Tuning the minimum direct gap of ZrHfSiO6 (P2) by strain along [010] under uniaxial stress

The question addressed here is what strain along [010] under uniaxial stress gives ZrHfSiO6 (P2) a minimum direct gap of 4.850 eV, allowing a deviation of 0.009 eV. It is answered by calculations with PBEsol in VASP 6.6.1. The setting may take the values 0, +1.5, +3 and +4.5 % and no others.

The first run, at 0 %, gives 4.889 eV.
The value from the first run, taken at an end of the range, was too high. Since the search cannot go further in that direction, it proceeds to +1.5 %, where the value is 4.849 eV.
This result is close enough to the target, within the stated tolerance, and the search ends at this point.
An interpolation between the runs places the exact target of 4.850 eV near +1.46 %.